**Searching oxygen-doped crystals for a set maximum gap near the Fermi level**

The task was to find, among 13 oxygen-doped crystals, one whose maximum gap near the Fermi level was 2.163 eV within 0.100 eV. Candidates were calculated one at a time with r2SCAN in the unnamed plane-wave code. Each candidate's change in volume per atom, taken from earlier calculations, is given in the table.

```
candidate  crystal structure                     defect  change in volume (%)
Ge3As4                  P31c  O-doped, cell of 28 atoms                -2.328
ScGa5N6                   R3  O-doped, cell of 24 atoms                 1.804
Sc4InN5                 C2/m  O-doped, cell of 30 atoms                -0.231
Sc3InN4               P4/mmm  O-doped, cell of 32 atoms                -0.193
MgZnSi2N4               P2_1  O-doped, cell of 32 atoms                 1.596
Sn3N4                   P31c  O-doped, cell of 28 atoms                 1.435
Ba2MgP2                 Ibam  O-doped, cell of 30 atoms                -2.623
YSc2N3                  Cmcm  O-doped, cell of 24 atoms                -0.522
Si2GeN4                 Imma  O-doped, cell of 28 atoms                 1.065
Ge3N4                   P31c  O-doped, cell of 28 atoms                 1.847
CuBS2                  I-42d  O-doped, cell of 32 atoms                -1.104
ZnAl6SiN8                 Pm  O-doped, cell of 32 atoms                 1.071
LiScS2                  R-3m  O-doped, cell of 52 atoms                -0.742
```

Earlier results for oxygen-doped crystals showed that those with a larger change in volume per atom mostly had a larger maximum gap near the Fermi level, and this guided the choice. The first candidate was O-doped YSc2N3, with a maximum gap near the Fermi level of 0.432 eV. This was too low, so the next candidate had a larger change in volume per atom: O-doped Ge3N4, at 1.847 %. It gave 2.124 eV. This was the crystal being looked for, and the search ended there.